### Candidates from crystals that contain gallium for a given band gap

Question: which of 15 crystals that contain gallium has a band gap of 1.39 eV, within 0.06 eV? The band gap is calculated for one candidate at a time, with PBE in FLEUR MaX-R8.1. Structures used here were first relaxed at the PBEsol level.

Candidates with their known mean atomic mass:

```
candidate   structure  mean atomic mass (u)
AlGaSbP           R3m                    62
GaInS3            R3c                    56
YAlGa2N4        P-42m                    39
GaAlP2            R3m                    40
Cr3GaO          Pm-3m                    48
La2ScGa9        P-3m1                    79
Al2Ga2AsP3       Amm2                    45
VGaO4            Cmmm                    31
Hf2Ga3Au3        Amm2                   145
GaGe            I-4m2                    71
Ga4NiCu4Ir       P4mm                    78
TiGaSb           Fdd2                    80
GaFe3        P6_3/mmc                    59
Ga3InN4         P-4m2                    48
Al2GaN3        I4/mmm                    28
```

Choice of candidate uses a trend from earlier results: among crystals that contain gallium, those with a higher mean atomic mass mostly have a smaller band gap.

Beginning with Cr3GaO gives 0.00 eV. The result lies below the target. The next candidate therefore has a lower mean atomic mass: Al2GaN3, at 28 u, which gives 2.61 eV. Drawing a straight line through the two latest points gives a mean atomic mass of roughly 37 u. YAlGa2N4, with 39 u, is nearest and yields 1.53 eV. On a linear estimate, the required mean atomic mass is about 40 u. The nearest remaining crystal, GaAlP2 with 40 u, gives 1.59 eV. For GaAlP2 the value went the wrong way. The mean atomic mass alone does not decide the outcome. Since the value is too high, a crystal with a higher mean atomic mass is chosen next. This is Al2Ga2AsP3, with 45 u, and it gives 1.36 eV. Match found. The search ends with this crystal.